# Screening crystals that contain titanium for a target mean nearest-neighbour distance

Here we look for a crystal among 13 crystals that contain titanium with a mean nearest-neighbour distance of 2.4847 Å, within 0.0300 Å, calculating the mean nearest-neighbour distance with PBE in the unnamed code candidate by candidate. To guide the choice, the mean atomic mass is known for all candidates:

```
candidate      structure  mean atomic mass (u)
TiV3O8              Pmmm                 27.39
TiCoGe             P-62m                 59.81
YTiO3               Pnma                 36.95
Ti3Co2Si3           Cmcm                 43.22
TiCo                R-3m                 53.40
HfTiSbP            P-6m2                 94.77
TiTa2CrW2           C2/m                138.24
TiWN2               R-3m                 64.93
BaTiO3          P6_3/mmc                 46.64
LiTiPbH6        P4_2/mmc                 29.78
Ti4AlN3         P6_3/mmc                 32.56
Ti4CoNi2IrSi4         Pm                 56.03
HfTiSi2             Pmmm                 70.63
```

In earlier results for crystals that contain titanium, the ones with a higher mean atomic mass mostly had a larger mean nearest-neighbour distance as well. This serves as a guide for the search.

A first calculation for TiV3O8 yields a mean nearest-neighbour distance of 1.9282 Å. Too low. Moving to a higher mean atomic mass, the next choice is HfTiSbP (94.77 u), which yields 2.6048 Å. A linear estimate from the last two results points to a mean atomic mass of about 82.81 u. HfTiSi2, at 70.63 u, is the nearest of those left, and its result is 2.6961 Å. This does not follow the rule of thumb: HfTiSi2 moves away from the target. Other factors besides the mean atomic mass play a part, so more candidates are tried. Since the result is above the target, a crystal with a lower mean atomic mass comes next. BaTiO3, at 46.64 u, gives 2.1540 Å. From a straight line through the last two points, the target corresponds to a mean atomic mass of roughly 61.27 u. Among the remaining crystals, TiCoGe with 59.81 u comes closest. It gives 2.4682 Å. This crystal is within the tolerance, and the search is complete.